The task is to find one of 12 crystals of space group P3m1 whose minimum optical phonon frequency is 84 cm⁻¹, within 3 cm⁻¹. The minimum optical phonon frequency is obtained from calculations with revPBE in SIESTA 5.4.2, made for a single candidate at a time. As a starting point, the following table lists the volume per atom for each candidate, as known from earlier calculations.

<table>
<tr><th>candidate</th><th>volume per atom (Å³)</th></tr>
<tr><td>Pb2SeS</td><td>30.38</td></tr>
<tr><td>InAgPCl</td><td>28.61</td></tr>
<tr><td>YAlN2</td><td>14.69</td></tr>
<tr><td>ZnPbS2</td><td>28.53</td></tr>
<tr><td>MgSnP2</td><td>26.67</td></tr>
<tr><td>ZnGeN2</td><td>12.37</td></tr>
<tr><td>GaBSb2</td><td>24.78</td></tr>
<tr><td>LiCrAsBr</td><td>20.50</td></tr>
<tr><td>ZnHgS2</td><td>24.65</td></tr>
<tr><td>GaAlSb2</td><td>31.10</td></tr>
<tr><td>MgZnS2</td><td>22.77</td></tr>
<tr><td>MgSnAs2</td><td>29.99</td></tr>
</table>

Earlier results for crystals of space group P3m1 show that those with a larger volume per atom mostly have a lower minimum optical phonon frequency. This guides the choice among the candidates.

The search starts with MgSnAs2, and the result is 55 cm⁻¹. Being too low, this points towards a smaller volume per atom. The candidate MgSnP2, with a volume per atom of 26.67 Å³, gives 75 cm⁻¹. A linear estimate through the last two points gives a volume per atom of about 25.18 Å³ for the target. The remaining candidate closest to this is GaBSb2, with 24.78 Å³, and the calculation gives 52 cm⁻¹. Contrary to the rule of thumb, GaBSb2 takes the result further from the target, which shows that the volume per atom is not the only factor at work. We continue the search all the same. As the last result is too low, we move to LiCrAsBr, whose volume per atom is smaller at 20.50 Å³, and obtain 82 cm⁻¹. This is the crystal that was sought, and the search ends here.